Here the task is to tune the biaxial strain in the (001) plane until the volume per atom of Nb3Ni4WSi4 (Pm) is 12.91 Å³, within 0.02 Å³. The runs are done with PBEsol in VASP. The settings you can choose from are -2.4, -1.6, -0.8 and 0 %, and nothing in between can be run.

Starting at 0 %, we obtain 13.02 Å³. We move to -0.8 %, since the value so far is too high and stretching a crystal usually gives it more volume. This run gives 12.92 Å³. We are within the tolerance now, so the search stops here after two runs.